## Selecting a crystal from crystals of space group P-3m1 by its Debye temperature

The target is a Debye temperature of 385.03 K, within 20.00 K, and the candidates are 9 crystals of space group P-3m1. Calculations with PBEsol in Quantum ESPRESSO are run for one candidate after another. Each candidate's mean atomic mass is already known. The table below lists these values.

\begin{tabular}{lr}
\hline
candidate & mean atomic mass (u) \\
\hline
CaZn2As2 & 64.1 \\
Sc2GaN3 & 33.6 \\
BaSr2O3 & 60.1 \\
Al3Co2Rh & 50.3 \\
Sc3Au2Rh & 105.3 \\
CdPb2Se3 & 127.3 \\
CaAl2Si2 & 30.0 \\
Sc2AlNi3 & 48.8 \\
AlGa2N3 & 34.7 \\
\hline
\end{tabular}

The choice of candidates is guided by earlier results for crystals of space group P-3m1: there, a higher mean atomic mass mostly comes with a lower Debye temperature.

For the first candidate, Sc3Au2Rh, the calculation gives 249.10 K.

To bring the value up, the next candidate should have a lower mean atomic mass. The choice is CaZn2As2, at 64.1 u, which gives 325.51 K.

By a straight line through the two latest results, the target lies near a mean atomic mass of 32.0 u. So next is Sc2GaN3, at 33.6 u: 713.96 K.

The last two results, joined by a straight line, meet the target at a mean atomic mass of about 59.4 u. Of the remaining crystals, BaSr2O3 (60.1 u) is closest. It gives 380.96 K.

That meets the target of 385.03 K within the tolerance, and the search stops after four runs.